**Tuning the volume per atom of GeBiSbTe4 (R3m) by strain along [1-100] under uniaxial stress**

We seek the strain along [1-100] under uniaxial stress at which GeBiSbTe4 (R3m) has a volume per atom of 31.961 Å³, to within 0.020 Å³. The volume per atom is calculated with rev-vdW-DF2 using VASP 6.6.1. Consider only -1.2, 0, +1.2 and +2.4 %, since runs at any other setting are not possible here.

The run at 0 % returns 31.837 Å³.
With the value too low, the next setting is chosen on the side indicated by the fact that stretching a crystal usually gives it more volume. This is +1.2 %, and the result is 31.970 Å³.
This meets the target of 31.961 Å³ within the tolerance. The search ends after two runs.
The exact value 31.961 Å³ corresponds, by interpolation between runs, to about +1.12 %.